The mean nearest-neighbour distance of Ti4CoIr7 (C2/m) depends on the pressure. Using PBEsol in the unnamed plane-wave code, we search for the setting that brings it to 2.591 Å, within 0.002 Å. Runs are available at 0, 2.5, 5 and 10 GPa and at no other settings.

At 5 GPa, the calculation yields 2.575 Å. The value obtained so far is too low. Since pressure usually brings the atoms closer together, the next run uses 2.5 GPa, which gives 2.583 Å. From the last two runs, a linear estimate gives about 0.0 GPa. The next run is made at 0 GPa, the setting closest to it, with the result 2.591 Å. Since this is within the tolerance, the search is complete.